Which of 10 crystals of space group Pm that contain nitrogen has a mean nearest-neighbour distance of 1.954 Å, within 0.010 Å? We calculate the mean nearest-neighbour distance with PBEsol in VASP 6.6.1, one candidate at a time. The mean atomic mass of every candidate is already known:

| candidate | mean atomic mass (u) |
|---|---|
| Ta2Nb2V2C5N | 60.30 |
| ZnIn6SiN8 | 55.90 |
| Y3GaN4 | 49.06 |
| Al2B2PN3 | 18.57 |
| Al4Ga3InN8 | 34.00 |
| Y2Al3Ga3N8 | 36.25 |
| AlGaPN | 35.42 |
| Sc4AlIn3N8 | 41.46 |
| Al2AsN | 35.72 |
| Sc4GaIn3N8 | 44.13 |

Earlier results on crystals of space group Pm that contain nitrogen guide the selection. Where the mean atomic mass is higher, the mean nearest-neighbour distance is mostly larger as well.

We start with Al4Ga3InN8. Its mean nearest-neighbour distance comes out as 1.915 Å.

The value is too low. Next comes Y2Al3Ga3N8, with a higher mean atomic mass of 36.25 u, and it gives 1.949 Å.

That is within the tolerance, so this crystal is the one sought. The search stops here.